A screen of crystals that contain aluminium by minimum direct gap

Which of 13 crystals that contain aluminium has a minimum direct gap of 1.462 eV, within 0.200 eV? The minimum direct gap is calculated for one candidate at a time. The calculations use TASK in GPAW. Before these calculations, the structures were relaxed. The method for that step was PBEsol. No calculation is needed for the mean atomic mass. It is known for every candidate, as listed.

```
candidate,structure,mean atomic mass (u)
Sc2AlN3,I4/mmm,26.49
Al2GaAs3,I-4m2,58.08
AlF3,ReO3 type,20.99
AlAs,zinc blende,50.95
AlIn2As3,Cc,80.23
AlIn2As3,P3m1,80.23
AlN,wurtzite,20.49
AlSb,zinc blende,74.37
AlGa5P6,P3m1,46.79
ScAl7N8,P3m1,21.62
AlP,zinc blende,28.98
Al2GaAs2P,P3m1,50.75
AlIn2P3,P3m1,58.26
```

Earlier results cover crystals that contain aluminium. In them, the minimum direct gap is mostly smaller where the mean atomic mass is higher. This helps decide which candidate to try. AlAs is calculated first. The result is 3.719 eV. The value is too high. The next crystal, AlSb, has a higher mean atomic mass: 74.37 u. It gives 3.010 eV. This lies above the target. A higher mean atomic mass should help. AlIn2As3 (Cc) is taken next, with a mean atomic mass of 80.23 u. The result is 1.592 eV. This is the crystal we were looking for.